# Screening crystals that contain bismuth by effective hole mass

We search 8 crystals that contain bismuth for one with an effective hole mass of 0.67 mₑ within 0.07 mₑ, calculating the effective hole mass with PBE in SIESTA for one candidate at a time. The structures come from a prior relaxation with PBEsol.

For each candidate, the band gap is known from earlier calculations and appears in the table below.

| candidate | structure | band gap (eV) |
|---|---|---|
| LaGa2BiO6 | P-3m1 | 2.3 |
| LaAl2BiO6 | R32 | 2.7 |
| In3BiO6 | R3 | 1.8 |
| NbBiO4 | Cmmm | 1.4 |
| TaPb2BiO6 | Amm2 | 1.6 |
| ZnSnBi2O6 | R3 | 3.1 |
| NbZn2BiN4 | Pm | 0.8 |
| LiTi2BiO6 | R3 | 2.7 |

Among crystals that contain bismuth, a larger band gap mostly goes with a larger effective hole mass in earlier results. We use this trend to choose the next candidate.

A first calculation for In3BiO6 gives 2.32 mₑ.

This is too high, so we turn to a crystal with a smaller band gap: NbZn2BiN4, with 0.8 eV, gives 0.66 mₑ.

This crystal is the one sought, and the search ends.